Which of 15 films that contain magnesium has a surface energy of 1.32 J/m², within 0.04 J/m²? We calculate the surface energy for one candidate at a time with LDA in VASP.

The table below gives the mean nearest-neighbour distance for each candidate, as obtained in earlier calculations.

\begin{tabular}{lrrr}
\hline
candidate & crystal structure & film & mean nearest-neighbour distance (Å) \\
\hline
Mg3ZnS4(110) & P4/mmm & 10.2 Å & 2.4719 \\
LiMg2Sn(010) & Cm & 8.1 Å & 2.8688 \\
Mg2Ni(101) & I4/mcm & 9.9 Å & 2.4888 \\
MgS(10-10) & P6\_3mc & 10.3 Å & 2.3617 \\
Mg2SeS(11-20) & R3m & 6.1 Å & 2.4022 \\
MgZn2CdO4(11-20) & P3m1 & 8.2 Å & 1.9327 \\
MgZn3O4(11-20) & P3m1 & 6.4 Å & 1.8846 \\
MgB2(11-20) & P6/mmm & 7.6 Å & 1.9044 \\
MgSnSeS(11-20) & R3m & 5.9 Å & 2.5409 \\
MgCuO2(001) & I4\_1/amd & 4.5 Å & 2.0000 \\
MgAl2(11-20) & P-3m1 & 5.9 Å & 2.8229 \\
Mg2Ge(110) & antifluorite & 13.5 Å & 2.7007 \\
Mg4CdO5(010) & Immm & 6.5 Å & 2.1046 \\
MgCdTe2(11-20) & P3m1 & 9.1 Å & 2.7265 \\
MgSiO3(001) & Pnma & 4.7 Å & 1.7620 \\
\hline
\end{tabular}

Among films that contain magnesium, a larger mean nearest-neighbour distance has mostly gone together with a lower surface energy in earlier results. This helps us decide which candidate to try.

1. For the first candidate, MgCuO2(001), the calculation gives 0.64 J/m².
2. The value is too low. MgSiO3(001) has a smaller mean nearest-neighbour distance, namely 1.7620 Å, so it comes next, giving 1.60 J/m².
3. A linear estimate from the last two results places the target near a mean nearest-neighbour distance of 1.8314 Å. The closest remaining candidate is MgZn3O4(11-20), at 1.8846 Å, which gives 1.34 J/m².

This crystal meets the target of 1.32 J/m² within the tolerance, which ends the search after three runs.